# Finding the biaxial strain in the (001) plane that gives ZrHfGe2O8 (I-4) a chosen band gap

For ZrHfGe2O8 (I-4), which biaxial strain in the (001) plane gives a band gap of 3.903 eV, to within 0.010 eV? Calculations with revTPSS, run in VASP, will tell us. Each crystal structure was first relaxed with PBE, and the calculations were then performed on the relaxed structures. Calculations can only be run at the following settings: -0.8, 0, +0.8 and +1.6 %.

The first calculation is made at 0 % and gives 3.993 eV. That value is too high, but a single run does not show in which direction to move. A second run at +1.6 % gives 3.781 eV. From a straight line through the two most recent points, the target lies near +0.68 %. At +0.8 %, the nearest available setting, the result is 3.902 eV. As this falls within the tolerance, we stop the search, having made three runs in total.

All of the runs mentioned in this section are set out in the table below, in order of when they were carried out.

```
strain (%)  band gap (eV)
0                   3.993
1.6                 3.781
0.8                 3.902
```